PBEsol calculations in VASP 6.6.1 are used to find the share of Te replaced by S at which InSb3Te3Se3 (single layer) has a lattice parameter b of 6.93 Å, to within 0.01 Å. Calculations can be done at 0, 16.7, 66.7, 83.3 and 100 % only.

Run 1 at 16.7 % yields 7.06 Å. The value is above the target, and the direction is not yet known. Second run at 83.3 % gives 6.86 Å.

From a linear estimate, the target lies at about 60 %. Running the nearest setting, 66.7 %: 6.93 Å. This is within the tolerance, so the search ends.